At what share of S replaced by Te does MgCdS2 (P3m1) arrive at a band gap of 1.265 eV, give or take 0.010 eV? The search below answers this with PBE calculations in VASP 6.6.1. Because runs can only be performed at 0, 16.7, 50, 83.3 and 100 %, the question comes down to choosing among these settings.

At 50 %, the opening run comes out at 1.407 eV. That is too high, but a single run does not reveal which way to go, so a second run follows at 0 %. It gives 1.917 eV. That moved away from the target, so the search turns around and tries 100 % on the other side, obtaining 1.244 eV. The target lies between the results at 50 % and 100 %, so the next run is made at 83.3 %, which falls between the two. It gives 1.268 eV. That is within the tolerance, so the search ends there, after four runs. Between the runs, the value would hit exactly 1.265 eV at about 85.4 %.

Gathered in one place, the runs look like this, listed from first to last.

```
share replaced (%)  band gap (eV)
50                          1.407
0                           1.917
100                         1.244
83.3                        1.268
```